The aim is to identify, among 14 aluminium-doped crystals, a crystal whose maximum gap near the Fermi level is 3.027 eV to within 0.100 eV. Candidates are calculated one after another with PBEsol using VASP.

Earlier calculations give the following values of distance to the site's neighbours for the candidates.

| candidate | crystal structure | defect | mean distance to neighbours (Å) |
|---|---|---|---|
| Si2GeN4 | Cc | Al-doped, cell of 28 atoms | 1.879 |
| Zn6TeSeS4 | R3 | Al-doped, cell of 24 atoms | 2.386 |
| Na2GeO3 | Cmc2_1 | Al-doped, cell of 36 atoms | 1.765 |
| Mg2TiGeO6 | R3 | Al-doped, cell of 40 atoms | 1.927 |
| MgZn2O3 | Cm | Al-doped, cell of 36 atoms | 1.802 |
| Pb2SeS | R-3m | Al-doped, cell of 28 atoms | 2.564 |
| ZrC | P6_3mc | Al-doped, cell of 36 atoms | 2.089 |
| SiC5 | P3m1 | Al-doped, +0.75% biaxial strain in the (0001) plane, cell of 54 atoms | 1.878 |
| Sc2GaN3 | P-3m1 | Al-doped, cell of 24 atoms | 2.114 |
| Mg3ZnSn2O8 | R-3m | Al-doped, cell of 28 atoms | 1.827 |
| CdHgS2 | R3m | Al-doped, cell of 28 atoms | 2.296 |
| CdS | wurtzite | Al-doped, cell of 36 atoms | 2.299 |
| Mg3ZnO4 | Pm-3m | Al-doped, cell of 64 atoms | 1.951 |
| SnSiO4 | Cmmm | Al-doped, +1.5% biaxial strain in the (001) plane, cell of 24 atoms | 1.939 |

The search draws on a tendency seen in earlier results for aluminium-doped crystals, where those with a larger distance to the site's neighbours mostly have a smaller maximum gap near the Fermi level.

The first candidate is Al-doped MgZn2O3, with a maximum gap near the Fermi level of 1.506 eV. Too low, so the search moves to a smaller distance to the site's neighbours. Al-doped Na2GeO3, with 1.765 Å, gives 2.935 eV. As the result falls within the tolerance, this crystal is the one the search was for.